### Sc3InN4 (C2/m): transverse strain against strain along [001] under uniaxial stress

Target: transverse strain of Sc3InN4 (C2/m) at 0.32 % ± 0.03 %. Variable: strain along [001] under uniaxial stress. Method PET-OMat-S, program UPET. Runs are available only at -1.5, -0.75, +0.75 and +1.5 %.

The first calculation, at +1.5 %, gives -0.29 %. Because a crystal that is stretched in one direction usually shrinks across it, a value that is too low calls for a step toward -0.75 %. Run at -0.75 %: 0.15 %. From a linear fit to the last two runs, target near -1.62 %. Closest setting -1.5 % gives 0.31 %. That meets the tolerance. No further runs needed.